To find out at which strain along [001] under uniaxial stress the band gap of Ga5InAs3P3 (Pm) equals 2.097 eV to within 0.010 eV, a series of PBE0@PBE calculations was run in GPAW. All calculations were done on structures that had previously been relaxed with PBEsol. Only the settings 0, +1, +2 and +3 % were available for the runs.

Starting at 0 %, the calculation returns 2.158 eV. Run one used an end setting and came out too high. That leaves settings on one side only. Next is +2 %, which gives 2.031 eV. From a linear estimate based on the last two runs, the target should be reached at about +1.0 %. Running at the nearest available setting, +1 %, gives 2.097 eV. This meets the target of 2.097 eV within the tolerance, which brought the search to an end.